### Adjusting the lattice parameter a of PbSb2O6 (P-31m) by varying the pressure

The question here is which pressure gives PbSb2O6 (P-31m) a lattice parameter a of 5.323 Å, to within 0.002 Å. Calculations with PET-OMAD-S, run in UPET, are used to answer it. Calculations are available only at the following settings: 0, 2.5, 5 and 7.5 GPa.

A first calculation at 0 GPa returns 5.343 Å. Because pressure usually shortens the lattice parameters, a result that is too high tells us which side to search next. The protocol takes 5 GPa and obtains 5.307 Å. The last two runs, joined by a straight line, point to roughly 2.8 GPa. The closest setting that can be used is 2.5 GPa, and it yields 5.323 Å. That is within the tolerance, and no further run is needed.